# Selection of a crystal with a given band gap from crystals of space group I-43d

It is to be determined which of 9 crystals of space group I-43d reaches a band gap of 0.719 eV, with a tolerance of 0.070 eV. The calculations are run one candidate at a time in the unnamed plane-wave code, with PBEsol.

Values of volume per atom, known for each candidate from previous calculations, are summarised in the following table.

| candidate | volume per atom (Å³) |
|---|---|
| Pa3Sb4 | 26.25 |
| Ge3N4 | 11.29 |
| Zr3Ni3Sb4 | 18.31 |
| La3Au3As4 | 22.90 |
| Sn3N4 | 14.64 |
| Si3N4 | 9.60 |
| Zr3N4 | 15.57 |
| La3Pd3As4 | 21.53 |
| La3Pt3As4 | 21.82 |

For crystals of space group I-43d, earlier results indicate that the band gap is mostly smaller when the volume per atom is larger. This trend was applied when selecting candidates. A first calculation for Ge3N4 yields 1.845 eV. Too high a value is found, so the search moves to a larger volume per atom. For Zr3N4, with 15.57 Å³, 1.457 eV is obtained. Fitting a straight line to the last two results gives a volume per atom of about 23.71 Å³. So La3Au3As4 is next, at 22.90 Å³. Its result is 0.721 eV. The target of 0.719 eV is met within the tolerance, so this crystal is the one that was looked for.